Which biaxial strain in the (0001) plane gives the wanted strain normal to the plane for CdSnO3 (R32)

The strain normal to the plane of CdSnO3 (R32) should come to 1.36 %, within 0.30 %. I searched for the biaxial strain in the (0001) plane that does this, using PBE+D3(BJ) in SIESTA 5.4.2. Keep in mind that the settings are limited to -3, -1.5, +1.5 and +3 %.

First I tried +1.5 %. The result was −1.40 %. The value is too low. From physics, a crystal that is stretched in a plane usually gets thinner across it. So the next run uses −1.5 %. The result is 1.56 %.

This lies within the tolerance of the target. The search took two runs. Between the runs, an interpolation puts exactly 1.36 % near −1.30 %.